**Adjusting pressure to reach a target mean nearest-neighbour distance in MgPbSeS (R3m)**

A series of PBE calculations in GPAW was undertaken to establish the pressure at which the mean nearest-neighbour distance of MgPbSeS (R3m) lies within 0.01 Å of 2.59 Å. Runs are possible at 0, 2, 4 and 6 GPa and at no other settings.

The initial run was made at 4 GPa and produced 2.52 Å.

The value obtained so far is too low. Since pressure usually brings the atoms closer together, the next run was made at 0 GPa, which gives 2.59 Å.

The result is within the tolerance, so no further runs are required.